Among 12 crystals of three elements, we look for one with an elastic constant C11 of 239.73 GPa, to within 10.00 GPa. Candidates are calculated one after another with PBE in VASP. Earlier calculations give the volume per atom of each candidate:

```json
[
  {"candidate": "In2CS", "structure": "R3m", "volume per atom (Å³)": 21.558},
  {"candidate": "KNaAu2", "structure": "P4/mmm", "volume per atom (Å³)": 26.881},
  {"candidate": "Cd3Br4F2", "structure": "I4/mmm", "volume per atom (Å³)": 31.570},
  {"candidate": "AlCo2Ir", "structure": "P4/mmm", "volume per atom (Å³)": 12.270},
  {"candidate": "MoSiAs", "structure": "P4/nmm", "volume per atom (Å³)": 15.577},
  {"candidate": "LuYO3", "structure": "P3m1", "volume per atom (Å³)": 13.223},
  {"candidate": "Li2PtSb", "structure": "F-43m", "volume per atom (Å³)": 16.045},
  {"candidate": "Sc3GaN4", "structure": "Pm-3m", "volume per atom (Å³)": 11.219},
  {"candidate": "ZrSO", "structure": "P2_13", "volume per atom (Å³)": 15.800},
  {"candidate": "CsNaCl2", "structure": "R-3m", "volume per atom (Å³)": 32.387},
  {"candidate": "Mn3PdN", "structure": "Pm-3m", "volume per atom (Å³)": 12.167},
  {"candidate": "PbAs2O6", "structure": "P-31m", "volume per atom (Å³)": 13.250}
]
```

Earlier results for crystals of three elements show that those with a larger volume per atom mostly have a lower elastic constant C11. This guides the choice of the next candidate.

The first candidate is Li2PtSb, with an elastic constant C11 of 93.60 GPa.

Below the target: the next choice is Mn3PdN, with a smaller volume per atom of 12.167 Å³, giving 238.03 GPa.

The match is within the tolerance, so the search over crystals is complete.